We want to find the pressure at which Al3InAs4 (P-43m) has a lattice parameter a of 5.688 Å, to within 0.007 Å, using LDA in CP2K 2026.2. Runs are only possible at the following settings: 0, 1.5, 3 and 6 GPa.

At 3 GPa, the first calculation yields 5.655 Å. Our current value is too low. Physics points the way here: pressure usually shortens the lattice parameters. Following that, we moved to 0 GPa and obtained 5.729 Å.

From a straight line through the previous two points, the target should lie at roughly 1.7 GPa. Running at the nearest setting, 1.5 GPa, gives 5.690 Å. With that, the result sits within the tolerance of the target, and the search closes after three runs.

Below, each run mentioned in the text appears once, in the same order as it was made.

| pressure (GPa) | a (Å) |
|---|---|
| 3 | 5.655 |
| 0 | 5.729 |
| 1.5 | 5.690 |